This search looked for a crystal among 10 crystals of four elements whose maximum zone-centre phonon frequency without LO shift came to 765 cm⁻¹ within 20 cm⁻¹, calculating each candidate in turn with PBE in VASP 6.6.1. Before the search, the bulk modulus of each candidate was known from earlier calculations. The values were these.

```
candidate    structure  bulk modulus (GPa)
AlGaIn2Sb4        Pmm2                41.4
LaLuGa2O6       P4/mmm               180.8
Na2CaIN         P4/mmm                32.2
AlIn2SbAs2        Imm2                50.2
NaLiBrCl           R3m                24.6
Ba2TaBiO6        Fm-3m               126.9
AlGa2In2As5        R3m                55.6
NaSrIn3P4        P-43m                44.0
CdHgSeS           Pmm2                47.5
Ga3SbAsP          Imm2                56.8
```

Since earlier results for crystals of four elements had mostly paired a higher bulk modulus with a higher maximum zone-centre phonon frequency without LO shift, this relation was used to pick the next candidate.

The search started with NaSrIn3P4, for which the result was 346 cm⁻¹. A result that low called for a higher bulk modulus. The next candidate, Ba2TaBiO6, with a bulk modulus of 126.9 GPa, gave 777 cm⁻¹. With this result, the crystal that had been sought was found after two runs.